# In search of the right biaxial strain in the (110) plane: the mean nearest-neighbour distance of SrS (rock salt)

For SrS (rock salt), I searched for the biaxial strain in the (110) plane that sets its mean nearest-neighbour distance to 2.9946 Å, within 0.0010 Å, using PBEsol in GPAW 26.7.0. I could only run the calculations at 0, +1.2, +2.4 and +3.6 %, so the answer has to come from those settings.

I began with 0 %, which gives 2.9878 Å.

So far the value was too low. It is well established that stretching a crystal usually moves its atoms apart, so the next setting to try was +1.2 %, and it gave 2.9944 Å. This falls within the tolerance, and I stopped there.